We look for the thickness of a film with (11-20) faces that gives MgCdSeS (P3m1) a mean nearest-neighbour distance of 2.4849 Å, within 0.0009 Å, using r2SCAN calculations in VASP 6.6.1. The available runs cover 6.2, 8.3, 10.4 and 12.5 Å and nothing in between.

We start at 10.4 Å and obtain 2.4817 Å. That is too low, and a single run does not show which way to go, so a second run follows at 8.3 Å. It gives 2.4694 Å.

That was the wrong direction, so the next run is at 12.5 Å, on the other side. It gives 2.4848 Å. This lies close enough to the target to end the search.